To find the pressure giving Ni2SiGe (P2_1/m) a lattice parameter b of 3.368 Å (tolerance 0.001 Å), a series of PET-OMAD-S calculations was carried out in UPET. Results can only be obtained for 0, 2.5, 5 and 7.5 GPa.

A first run at 0 GPa yields 3.386 Å.

At this stage the result is too high. It is known that pressure usually shortens the lattice parameters, so the search moved to 2.5 GPa, which gave 3.375 Å.

A straight line through the last two runs reaches the target at about 4.1 GPa. The nearest available setting is 5 GPa, which gives 3.367 Å.

This meets the target within the tolerance, so the search is complete after three runs.